Which of 12 crystals that contain nitrogen has a band gap of 0.45 eV, within 0.10 eV? We calculate the band gap for one candidate at a time, with r2SCAN in VASP 6.6.1. Relaxation of the structures was done earlier, with PBEsol.

Each candidate's mean atomic mass is known beforehand:

| candidate | mean atomic mass (u) |
|---|---|
| Al2Ga3Sb3N2 (Imm2) | 65.64 |
| Ta6CN5 (P2/m) | 97.31 |
| ScAl2InN4 (Imma) | 33.72 |
| Sn2SN2 (Immm) | 59.50 |
| AlGa2In3N6 (P3m1) | 49.58 |
| ScAlGaInN4 (Imma) | 39.06 |
| Ni2HN (P-4m2) | 33.10 |
| Sc4SeN3 (Pm-3m) | 37.60 |
| WN (P-62m) | 98.92 |
| Sc6AlInN8 (P-42m) | 32.72 |
| ScInN2 (P-3m1) | 46.95 |
| YScN2 (P3m1) | 40.47 |

Among crystals that contain nitrogen, a higher mean atomic mass has mostly gone with a smaller band gap in earlier results, and the choice follows this.

We start with Sc6AlInN8. Its band gap comes out as 2.67 eV. Too high. We move to a higher mean atomic mass and take Al2Ga3Sb3N2 (65.64 u), which gives 0.00 eV. A straight line through the last two results meets the target at a mean atomic mass of about 60.09 u, so we calculate Sn2SN2, the nearest remaining at 59.50 u, and get 0.37 eV. That matches the target of 0.45 eV, so this crystal is the one sought. The search ends after three runs.